Which of these 9 crystals of space group I-42m that contain sulfur reaches a formation energy of -0.6295 eV/atom, within 0.0200 eV/atom? Candidates are calculated singly with LDA in CP2K.

From earlier calculations, the candidates have the following values of volume per atom.

| candidate | volume per atom (Å³) |
|---|---|
| Zn4TeSe2S | 22.2 |
| AlIn3S4 | 22.5 |
| Mg2AlAgS4 | 21.3 |
| Zn2AlAgS4 | 19.4 |
| Hg4TeS3 | 26.8 |
| Mg2ZnCdS4 | 21.9 |
| GaCd2AgS4 | 22.4 |
| Zn2GaAgS4 | 19.6 |
| GaIn3S4 | 22.5 |

Earlier results for crystals of space group I-42m that contain sulfur show volume per atom and formation energy mostly rising together: a larger volume per atom, a higher formation energy. The next candidate is chosen accordingly.

Candidate 1 is GaIn3S4, which gives -0.5855 eV/atom.

This is too high, so a crystal with a smaller volume per atom comes next: GaCd2AgS4, with a volume per atom of 22.4 Å³. It gives -0.6392 eV/atom.

The search ends here: this crystal is the one sought, after two runs.